Search among carbon vacancies by defect formation energy

Among 9 carbon vacancies, the aim is a defect formation energy of -1.151 eV within 0.200 eV. Candidates are calculated one after another with LDA in GPAW.

For each candidate, earlier calculations provide the outward shift of the neighbours:

<table>
<tr><th>candidate</th><th>crystal structure</th><th>defect</th><th>mean outward shift of neighbours (Å)</th></tr>
<tr><td>C</td><td>I4/mmm</td><td>C vacancy, cell of 31 atoms</td><td>0.12</td></tr>
<tr><td>Si2Ge3C</td><td>P3m1</td><td>C vacancy, cell of 23 atoms</td><td>-0.24</td></tr>
<tr><td>Hf2InC</td><td>P6_3/mmc</td><td>C vacancy, cell of 31 atoms</td><td>0.06</td></tr>
<tr><td>NbSiC2</td><td>P6_3mc</td><td>C vacancy (next to 1 Nb and 3 Si), cell of 31 atoms</td><td>-0.10</td></tr>
<tr><td>Si4GeC</td><td>Imm2</td><td>C vacancy, cell of 29 atoms</td><td>0.00</td></tr>
<tr><td>TiC</td><td>zinc blende</td><td>C vacancy, cell of 31 atoms</td><td>-0.02</td></tr>
<tr><td>Ge3C</td><td>P3m1</td><td>C vacancy, cell of 35 atoms</td><td>-0.25</td></tr>
<tr><td>TiTaNbC3</td><td>I4mm</td><td>C vacancy (next to 1 Nb, 4 Ta and 1 Ti), cell of 29 atoms</td><td>0.08</td></tr>
<tr><td>HfC</td><td>rock salt</td><td>C vacancy, cell of 31 atoms</td><td>0.07</td></tr>
</table>

Earlier results for carbon vacancies show that those with a larger outward shift of the neighbours mostly also have a higher defect formation energy. This guides the choice of candidates.

A first calculation, for the C vacancy in NbSiC2, yields a defect formation energy of 1.666 eV. With the value above the target, the C vacancy in Ge3C is tried next for its smaller outward shift of the neighbours of -0.25 Å. The result is -1.040 eV. After two runs, the C vacancy in Ge3C gives -1.040 eV, which meets the target.